This search looked for a crystal among 10 crystals that contain aluminium with a density of 4.3 g/cm³, within 0.3 g/cm³. The density was computed one candidate at a time, with MACE-MPA-0 in MACE 0.3.16. The following table lists the candidates with their mean atomic mass, which did not need to be calculated.

| candidate | structure | mean atomic mass (u) |
|---|---|---|
| Al2Ga2Bi2O9 | Pbam | 50 |
| AlCuO2 | Pna2_1 | 31 |
| LaAl3Au | I4mm | 83 |
| Al3CoNi4Si2 | Amm2 | 43 |
| MnAlFeCo | F-43m | 49 |
| NbAlW | P-6m2 | 101 |
| Zr6Al2Co | P-62m | 73 |
| AlWMo2 | Ama2 | 101 |
| AlPt3 | Cu3Au type | 153 |
| AlGa2InP3N | Pm | 49 |

For crystals that contain aluminium, earlier results had shown that a higher mean atomic mass mostly went with a higher density. The next candidate was chosen with this in mind.

1. The first calculation was for Al3CoNi4Si2, and the result was 6.2 g/cm³.
2. The value was too high. The next candidate therefore had a lower mean atomic mass: AlCuO2, with 31 u, which gave 4.5 g/cm³.

This was the crystal that was being looked for, so the search ended.